Among 9 films that contain lead, the aim is one with a band gap of 4.4 eV, give or take 0.1 eV. The band gap is calculated with PBE in Quantum ESPRESSO for one candidate after another. As a starting point, here is the mean nearest-neighbour distance of each candidate from earlier calculations.

| candidate | crystal structure | film | mean nearest-neighbour distance (Å) |
|---|---|---|---|
| PbTe(001) | rock salt | 13.1 Å | 3.086 |
| SnPbBi2(11-20) | P3m1 | 7.6 Å | 3.108 |
| Pb2TeS(11-20) | R-3m | 8.9 Å | 2.841 |
| CdPbSeS(11-20) | P3m1 | 6.1 Å | 2.626 |
| Cd4PbSe5(100) | Imm2 | 6.6 Å | 2.683 |
| Pb3Se2S(11-20) | P-3m1 | 4.3 Å | 2.790 |
| PbF2(001) | Pnma | 11.5 Å | 2.397 |
| AgPb(110) | – | 13 Å, Ag at the surface | 3.104 |
| Na2CdPb(110) | F-43m | 5.3 Å | 3.113 |

Previous results offer a hint for films that contain lead: where the mean nearest-neighbour distance is larger, the band gap is mostly smaller.

1. First up is SnPbBi2(11-20), with a result of 0.0 eV.
2. To bring the value up, a crystal with a smaller mean nearest-neighbour distance is chosen: CdPbSeS(11-20), at 2.626 Å. It gives 1.2 eV.
3. Below the target, then. Next in line is PbF2(001), chosen for its smaller mean nearest-neighbour distance of 2.397 Å, and it gives 4.4 eV.

This crystal fits, and the search ends here.